Which of 10 crystals of two elements has an elastic constant C33 of 73.5 GPa, give or take 10.0 GPa? To answer this, we calculate the elastic constant C33 of one candidate after another, using PW91 in VASP.

Earlier calculations already give the mean nearest-neighbour distance for each candidate, as listed in the following table.

```
candidate,mean nearest-neighbour distance (Å)
AlAs (wurtzite),2.48
SiSn5 (P-3m1),2.76
SiGe5 (P-3m1),2.46
CrSi2 (P6_222),2.48
Bi5Sb3 (R3m),3.05
Nb3W (P4/mmm),2.84
GeSe (R3m),2.68
NaBi (P4/mmm),3.45
ScSe (NiAs type),2.75
GeTe (R3m),2.86
```

Since earlier results for crystals of two elements show that those with a larger mean nearest-neighbour distance mostly have a lower elastic constant C33, we let the mean nearest-neighbour distance guide our choice.

The calculation for NaBi, our first candidate, yields 47.7 GPa. Because the value is below the target, we look for a smaller mean nearest-neighbour distance and take Bi5Sb3 (3.05 Å). Its result is 34.4 GPa. Against our expectation, the result for Bi5Sb3 moved away from the target, a reminder that the mean nearest-neighbour distance is only a rough guide. The search continues. Since we are below the target, the next candidate should have a smaller mean nearest-neighbour distance. We choose GeTe, whose mean nearest-neighbour distance is 2.86 Å, and get 37.1 GPa. Too low. A crystal with a smaller mean nearest-neighbour distance should bring us closer, so we try SiSn5 with 2.76 Å, which gives 76.9 GPa. The search among the crystals is complete, since this one meets the target of 73.5 GPa.